For AlB3N4 (Imm2), we search for the pressure that gives a maximum zone-centre phonon frequency without LO shift of 1539 cm⁻¹, within 1 cm⁻¹. Each run uses PBE+D3(BJ) in the unnamed code. Only 0, 1.5, 3 and 4.5 GPa are available as settings for the runs.

At 0 GPa, the first calculation yields 1523 cm⁻¹. We begin at the edge of the range and get a value that is too low. This leaves one direction open, so we continue with 3 GPa and obtain 1539 cm⁻¹. That is close enough to the target of 1539 cm⁻¹, and the search ends.